Which of 16 crystals that contain phosphorus has a maximum zone-centre phonon frequency without LO shift of 1078.6 cm⁻¹, within 20.0 cm⁻¹? The maximum zone-centre phonon frequency without LO shift is calculated with PBEsol in VASP 6.6.1, one candidate at a time.

Earlier calculations supply the volume per atom for all candidates, which are listed here.

| candidate | structure | volume per atom (Å³) |
|---|---|---|
| Al3As2P | I-4m2 | 22.07 |
| AlIn2P3 | Imm2 | 23.57 |
| AlIn2P2N | Imm2 | 19.56 |
| Nb2AsP | P-6m2 | 16.32 |
| BaPd2SbP | P4mm | 22.57 |
| Al2B3As2P3 | Imm2 | 15.64 |
| Ga2SbAs2P | Cm | 23.81 |
| Al4SbPN2 | Pmm2 | 16.13 |
| BaIn2P2 | P6_3/mmc | 27.23 |
| Mg3AsP | Pmm2 | 22.74 |
| Ga3P2N | I-4m2 | 16.83 |
| V6PN2 | P-31m | 11.62 |
| BaPd2P2 | P4/mmm | 19.93 |
| B6PN5 | R3 | 6.80 |
| CsZn4P3 | P4/mmm | 20.69 |
| In5SbAs2P2 | I-4m2 | 28.26 |

Earlier results for crystals that contain phosphorus link volume per atom and maximum zone-centre phonon frequency without LO shift: where the volume per atom is larger, the maximum zone-centre phonon frequency without LO shift is mostly lower. This rule guides the search.

First up is BaPd2P2, with a result of 325.1 cm⁻¹.

Since the value is too low, B6PN5 follows, with its smaller volume per atom of 6.80 Å³. The result is 1087.7 cm⁻¹.

B6PN5 meets the target with 1087.7 cm⁻¹, after two runs.